Search among 13 crystals of three elements for an effective hole mass of 0.74 mₑ, within 0.05 mₑ. Each effective hole mass is calculated separately, with LDA in GPAW. From earlier calculations, the minimum direct gap is known for every candidate. It is listed below.

```
candidate     structure  minimum direct gap (eV)
ScPdSb     half-Heusler                    1.279
Zn3BeS4            P3m1                    2.620
Al4As3P            P3m1                    1.756
ZnCd2Se3          I-4m2                    0.582
InBN2             P-4m2                    0.948
KSnP             P6_3mc                    0.945
Zn6TeSe5             R3                    1.179
NaScO2             R-3m                    4.722
Ba2SnS3           P-3m1                    1.515
InB3P4            I-42m                    0.572
ZrSi7C8            P3m1                    0.976
Zr3Si3N8             R3                    2.422
ZnCd3Se4             Cm                    0.473
```

The choice rests on earlier results for crystals of three elements. In these, the minimum direct gap and the effective hole mass mostly rise together.

Start with InB3P4. Result: 0.25 mₑ.

The value falls short. The choice moves to a larger minimum direct gap: Al4As3P, at 1.756 eV. It gives 0.31 mₑ.

The result is below the target. So the next pick is Zn3BeS4, with a larger minimum direct gap of 2.620 eV. It gives 0.47 mₑ.

Too low. Next comes a crystal with a larger minimum direct gap, NaScO2 (4.722 eV). Result: 0.96 mₑ.

The search ends without a match. The results so far and the search rule place the wanted minimum direct gap between 2.620 eV and 4.722 eV. No untried candidate has a minimum direct gap in that range. The closest result was that of NaScO2, at 0.96 mₑ.